# On the choice of biaxial strain in the (001) plane for a given strain normal to the plane of Co2Pd3Si10 (I4/mmm)

At what biaxial strain in the (001) plane does Co2Pd3Si10 (I4/mmm) attain a strain normal to the plane of 1.259 %, to within 0.200 %? Calculations with r2SCAN in the unnamed code are used to answer this. Within this study, a crystal can be evaluated at -1.6, -0.8, +0.8 and +1.6 % only.

The search begins at +0.8 %, where the result is -1.189 %. The result up to this point is too low. Given that a crystal that is stretched in a plane usually gets thinner across it, the setting -0.8 % is examined next. It gives 1.285 %. This value satisfies the tolerance, and the search therefore ends. Interpolated between the runs, the setting that gives exactly 1.259 % lies near -0.783 %.